NiCu3Ru (I4mm): determination of the biaxial strain in the (110) plane required for a specified mean nearest-neighbour distance

At what biaxial strain in the (110) plane does NiCu3Ru (I4mm) have a mean nearest-neighbour distance of 2.482 Å, within 0.002 Å? This is determined by calculation, using PET-OMat-S in UPET. The settings that can be calculated are -2.4, -1.6, -0.8 and 0 %. Values in between cannot be run.

At 0 % the result is 2.522 Å. Because stretching a crystal usually moves its atoms apart, a value that is too high points towards -1.6 %. That setting is run next and yields 2.496 Å. A straight line through the last two runs suggests -2.46 %. The nearest setting that can be used is -2.4 %, giving 2.481 Å. The value falls within tolerance, which concludes the search after three runs.